The search described below seeks the biaxial strain in the (0001) plane at which NbMoN2 (P-6m2) has an in-plane stress of 6.554 GPa, within 0.900 GPa, with every run done with SevenNet-0 in SevenNet. Runs are available at -2, -1, +1 and +2 % and at no other settings, which means the setting in question can only be one of these.

A first calculation at −2 % yields −10.733 GPa. It is known that more stretching needs more tensile stress. With the current value too low, this pointed the search toward −1 %, and the run there gave −5.132 GPa. Drawing a straight line through the two most recent points puts the target at roughly +1.1 %, and the run at +1 %, the nearest available setting, yields 3.950 GPa. From a straight line through the last two runs, the target should be reached at about +1.6 %. The next run is therefore made at +2 %, the nearest setting available, and gives 6.625 GPa. This lies within the tolerance, so the search ends here after four runs.